Calculations with VASP 6.6.1 at the PBEsol level are employed to determine the biaxial strain in the (100) plane at which the mean nearest-neighbour distance of Mg3CoF8 (Cmmm) equals 1.9874 Å within 0.0010 Å. Because runs can be performed only at -1, 0, +1 and +2 %, the discussion that follows is confined to these settings.

The first run, at -1 %, gives 1.9757 Å. The result so far was too low, and since stretching a crystal usually moves its atoms apart, the next run used +1 %, which gave 1.9964 Å.

Linear estimation from the two most recent results places the target near +0.1 %. The closest setting on offer is 0 %, where the result is 1.9876 Å. This value is within the tolerance of the target, so no further runs were needed, and the search was complete after three runs.